Target: Young's modulus of 126 GPa ± 2 GPa among 10 crystals with the rock-salt structure that contain arsenic. Candidates are calculated one by one with PET-OMat-S in UPET 0.3.1.

Known volumes per atom of the candidates, from earlier calculations:

| candidate | volume per atom (Å³) |
|---|---|
| LaAs | 29.726 |
| SnAs | 24.346 |
| ZrAs | 20.462 |
| HfAs | 19.897 |
| InAs | 23.757 |
| AlAs | 18.700 |
| YAs | 24.773 |
| TaAs | 18.320 |
| ScAs | 20.697 |
| TiAs | 17.510 |

Among crystals with the rock-salt structure that contain arsenic, a larger volume per atom has mostly gone with a lower Young's modulus in earlier results. The search uses this to pick candidates.

1. Run 1, ZrAs: 118 GPa.
2. To bring the value up, AlAs is chosen for its smaller volume per atom (18.700 Å³). Result: 99 GPa.
3. The rule of thumb fails for AlAs: its result moved away from the target. So volume per atom is not the only factor. The search goes on. To bring the value up, TiAs is chosen for its smaller volume per atom (17.510 Å³). Result: 131 GPa.
4. From the last two results on a straight line, the target lies at about 17.696 Å³ in volume per atom. The run on TaAs (18.320 Å³) gives 125 GPa.

That is within the tolerance around the target of 126 GPa, so this crystal is the answer. The search took four runs.